Finding the pressure that gave Mg2SiGeN4 (Pc) a set lattice parameter a

Task: find the pressure at which the lattice parameter a of Mg2SiGeN4 (Pc) reached 4.986 Å, within 0.005 Å. Calculations were run with PBEsol in the unnamed code. Settings available for the runs: 0, 2.5, 5 and 10 GPa. Nothing in between could be run.

The series began at 0 GPa, with a result of 5.087 Å. So far the result was too high. It is known that pressure usually shortens the lattice parameters. On that basis 2.5 GPa was chosen next. It gave 5.059 Å. Fitting a straight line to the last two runs gave about 9.0 GPa. The closest setting on hand, 10 GPa, was run next and gave 4.983 Å. That met the target within the tolerance. The search was closed after three runs.